# Search among crystals of space group R3m for a set elastic constant C33

Which of 10 crystals of space group R3m has an elastic constant C33 of 449.4 GPa, within 7.0 GPa? We calculate the elastic constant C33 one candidate at a time with PBEsol in VASP. For each candidate, the mean nearest-neighbour distance is known from earlier calculations and is shown below.

| candidate | mean nearest-neighbour distance (Å) |
|---|---|
| GaHgSbSe | 2.5571 |
| Zn5Te4Se | 2.5696 |
| AlGa2InSb4 | 2.6723 |
| Al3GaBiAs3 | 2.4901 |
| In4AsP3 | 2.5554 |
| MgZnCd2O4 | 2.0215 |
| TiSi3C4 | 1.9032 |
| ZrNbC | 2.2045 |
| MgZn2BeS4 | 2.2495 |
| GaInSb2 | 2.6947 |

Earlier results for crystals of space group R3m show that those with a larger mean nearest-neighbour distance mostly have a lower elastic constant C33. This guides the choice of candidates.

The calculation for AlGa2InSb4, the first candidate, yields an elastic constant C33 of 96.4 GPa. To raise the value, the next candidate has a smaller mean nearest-neighbour distance. This is TiSi3C4 at 1.9032 Å, giving 453.9 GPa. With this, the crystal that was looked for is found.